**Workflow record: maximum zone-centre phonon frequency without LO shift of SiC (wurtzite) controlled by biaxial strain in the (11-20) plane**

The aim was to find the biaxial strain in the (11-20) plane at which the maximum zone-centre phonon frequency without LO shift of SiC (wurtzite) reached 803.44 cm⁻¹, within 4.00 cm⁻¹. Calculations with PBEsol in GPAW 26.7.0 were used to answer this. The workflow allowed runs at -2, -1, 0, +1 and +2 % and at no other settings.

At -1 %, the first run gave 846.81 cm⁻¹. The value was above the target. Since one run gave no direction, a second run followed at +1 %, giving 805.73 cm⁻¹. With the result within the tolerance around the target of 803.44 cm⁻¹, the search was complete after two runs.